Calculations with AM05, performed in SIESTA, were used to establish at which biaxial strain in the (001) plane the volume per atom of Zn13Fe (C2/m) came to 13.409 Å³ within a tolerance of 0.010 Å³. Runs were possible only at the following settings: 0, +0.5, +1 and +1.5 %.

The first run, at 0 %, gave 13.254 Å³. The current value was too low, and because stretching a crystal usually gives it more volume, the search turned to the side this implied. At +1 % the result was 13.413 Å³. The search was completed at +1 %, where the value of 13.413 Å³ met the target.